**Target density for HfO2 (rutile): scan of biaxial strain in the (001) plane**

At which biaxial strain in the (001) plane does the density of HfO2 (rutile) reach 9.04 g/cm³ within 0.02 g/cm³? Determined by calculations with PBE in VASP. Only the settings 0, +1.2, +2.4 and +3.6 % are available for runs.

Starting at 0 %, the result is 9.18 g/cm³. The result is too high, and stretching a crystal usually lowers its density. The search therefore continues with +2.4 %, giving 8.88 g/cm³. By a straight line through the last two runs, the target lies at about +1.1 %. Run at +1.2 %, the nearest available: 9.03 g/cm³. The search is complete after three runs, as this result lies within tolerance.